This section finds, by r2SCAN calculations in the unnamed plane-wave code, the strain along [0001] under uniaxial stress at which the volume per atom of CuSn (NiAs type) comes within 0.010 Å³ of 18.573 Å³. Calculations are available only at -0.5, 0, +0.5 and +1 %.

An initial calculation at 0 % gives 18.601 Å³. It is known that stretching a crystal usually gives it more volume. As the value so far is too high, the search continued with -0.5 %. The result was 18.550 Å³. Neither -0.5 % nor 0 % gives a result within the tolerance, although the target 18.573 Å³ lies between their results and no setting lies between them. The better of the two is -0.5 %, at 18.550 Å³. The linear estimate for the target is about -0.27 %.